The aim of this part was to find the biaxial strain in the (001) plane at which the strain normal to the plane of Al2GaInS5O (P1) reached 1.97 %, within 0.20 %. To answer this, calculations were run with PBEsol in the unnamed code. The only settings at which runs could be carried out were -3, -1.5, +1.5 and +3 %.

The first setting tried was −1.5 %, and the result was 0.98 %. At this point the value was too low. From physics, a crystal that is stretched in a plane usually gets thinner across it. Following this, −3 % was run next and gave 2.10 %. This was within the tolerance of the target, so the search ended. From an interpolation between the runs, exactly 1.97 % would be reached at about −2.83 %.